To find which of 11 films that contain zirconium has an ionisation energy of 7.6 eV within 0.1 eV, we run r2SCAN calculations in VASP 6.6.1, one candidate at a time. Before these calculations, all structures were relaxed with PBEsol. The table below summarizes what earlier calculations give for the band gap of each candidate.

| candidate | crystal structure | film | band gap (eV) |
|---|---|---|---|
| Zr3Se2O4(100) | – | 8 Å, Se at the surface | 0.96 |
| ZrO2(010) | Pnma | 8.0 Å | 5.07 |
| SrZrO3(100) | Pnma | 5.8 Å | 3.88 |
| ZrS2(010) | P2_1/c | 12.7 Å | 1.05 |
| Zr4HfO10(101) | I4/m | 8.5 Å | 4.43 |
| Zr2SO3(100) | – | 10 Å, S at the surface | 1.69 |
| ZrSiSO3(110) | – | 9 Å, S at the surface | 2.47 |
| ZrPtGe(110) | half-Heusler | 10.8 Å | 0.23 |
| ZrSiN2F2(010) | – | 7 Å, F at the surface | 3.15 |
| ZrTiS4(010) | P2_1/m | 3.7 Å | 1.66 |
| ZrHfO4(010) | – | 10 Å, O at the surface | 3.89 |

Among films that contain zirconium, earlier results indicate that the band gap and the ionisation energy tend to rise together. This is used to guide the choice.

Our first calculation, for Zr4HfO10(101), yields 6.6 eV.

With the result below the target, we try ZrO2(010), whose band gap of 5.07 eV is larger. Its result is 7.6 eV.

It therefore matches the target of 7.6 eV, and the search is complete.